The question is at which biaxial strain in the (111) plane the density of GaSb (zinc blende) reaches 5.542 g/cm³, within 0.020 g/cm³. We answer it with PBE calculations in VASP 6.6.1. For this question, the choice is limited to -4.5, -3, -1.5 and 0 %, since those are the only settings at which runs are possible.

We start at 0 %. This gives 5.300 g/cm³. The current value is too low, and stretching a crystal usually lowers its density. This points to −1.5 % as the next setting. The run gives 5.424 g/cm³. Drawing a straight line through the last two results, the target falls at about −2.9 %. The nearest setting we can use is −3 %. It gives 5.555 g/cm³. This is acceptably close to the target of 5.542 g/cm³, so the search is complete.